## Finding the biaxial strain in its plane that gives GaS (single layer) the wanted minimum direct gap

Our question is this: which biaxial strain in its plane brings the minimum direct gap of GaS (single layer) to 2.00 eV, to within 0.06 eV? To find out, we run calculations with PBE in VASP. For this question, the runs are limited to 0, +1.5, +3 and +4.5 %. Other settings cannot be computed here.

The calculation at 0 % comes first and gives 2.51 eV. Here is what we know so far: the first run used the end of the range, and its value is too high. The remaining settings all lie on one side of it. Trying +1.5 % next, we get 2.17 eV. That was the right direction, but we are still short of the target. Going on to +3 % gives 1.85 eV. Between +1.5 % and +3 % there are no other settings to try, and the target of 2.00 eV falls between their results. Neither result is within the tolerance, though. The best we have is +3 %, at 1.85 eV. A straight-line estimate puts the target at about +2.3 %.